# The mean nearest-neighbour distance of VNiSi (half-Heusler) as a function of thickness of a film with (110) faces

For VNiSi (half-Heusler), we want the thickness of a film with (110) faces at which its mean nearest-neighbour distance equals 2.2988 Å within 0.0007 Å. Runs with PBEsol in GPAW settle this. Calculations were possible only at 3.8, 5.7, 7.7 and 9.6 Å.

The first run, at 3.8 Å, gives 2.2526 Å.

Our first run used the outermost setting there is, and the value it gave is too low. That leaves just one side to explore, so we move on to 5.7 Å, which yields 2.2987 Å. With this result inside the tolerance, we can stop the search.